# Finding the biaxial strain in the (0001) plane that gives CoCuAgPd (P3m1) the wanted mean nearest-neighbour distance

At which biaxial strain in the (0001) plane does the mean nearest-neighbour distance of CoCuAgPd (P3m1) reach 2.549 Å, within 0.001 Å? To answer this, we ran EAM calculations in LAMMPS. Keep in mind that results exist only at 0, +0.8, +1.6 and +2.4 %.

At 0 %, the first result is 2.541 Å. So far the result is too low. We know that stretching a crystal usually moves its atoms apart, so the search moves to +0.8 %. That run gives 2.549 Å. That counts as a match for the target, and the search ends here after two runs.